In this section, the biaxial strain in the (0001) plane was sought at which the Fermi velocity of VMoN2 (P-3m1) reached 5.18 ×10⁵ m/s to within 0.02 ×10⁵ m/s. The runs were made with PBEsol in SIESTA 5.4.2. No settings other than -2.4, -1.2, 0, +1.2 and +2.4 % could be used for the runs.

Starting at +1.2 %, the calculation gave 4.84 ×10⁵ m/s.
As the result lay below the target and the direction was not yet known, a second run was made at -1.2 %. This gave 5.07 ×10⁵ m/s.
A straight line through the two most recent runs met the target at roughly -2.3 %. Since -2.4 % was the nearest available setting, it was taken next. It gave 5.17 ×10⁵ m/s.
Since the value was within the tolerance, the search concluded, having required three runs in all.

For reference, every run of this search is collected below in chronological order.

| strain (%) | mean Fermi velocity (×10⁵ m/s) |
|---|---|
| 1.2 | 4.84 |
| -1.2 | 5.07 |
| -2.4 | 5.17 |